This entry documents a search for the biaxial strain in the (0001) plane at which Si6Ge (R3m) attains a density of 2.728 g/cm³ (tolerance 0.006 g/cm³), using Tersoff in LAMMPS. Calculations are available only at the following settings: -1, 0, +1 and +2 %.

The run at 0 %, the first of the series, gives 2.807 g/cm³.

As stretching a crystal usually lowers its density, and the value obtained so far was too high, the search continued with +1 %. The result was 2.766 g/cm³.

From the last two points, a linear estimate puts the target at roughly +1.9 %. The nearest setting is +2 %, where the result is 2.725 g/cm³.

The search therefore ends, having required three runs in total.